Suppose we want a crystal with a Young's modulus of 19.3 GPa, give or take 3.0 GPa, among 13 crystals of space group P-3m1. We calculate the Young's modulus of the candidates one by one with SevenNet-0+D3(BJ), using SevenNet. Earlier calculations already give the formation energy of each candidate, as listed in the following table.

| candidate | formation energy (eV/atom) |
|---|---|
| Mg4ZnCdO6 | -2.31 |
| Mo2TeSe3 | -0.62 |
| K3NaSe2O8 | -1.51 |
| K3NaTe2O8 | -1.50 |
| In2TeSe | -0.37 |
| Rb2BaMgP2O8 | -2.64 |
| GaInCu2O4 | -1.23 |
| Ca2HN | -0.88 |
| Hf3Se2S4 | -1.59 |
| CdH2O2 | -1.11 |
| BaMgAg2P2O8 | -2.20 |
| K2BaMgP2O8 | -2.71 |
| K3NaS2O8 | -2.02 |

To choose among the candidates, we relied on a trend seen in earlier results for crystals of space group P-3m1: a higher formation energy mostly goes with a lower Young's modulus.

We start with Ca2HN. Its Young's modulus is 77.3 GPa. The result is above the target. Following the rule of thumb, we turn to a higher formation energy and try In2TeSe (-0.37 eV/atom), which gives 19.8 GPa. The calculation for In2TeSe gives 19.8 GPa, which meets the target. We needed two runs in all.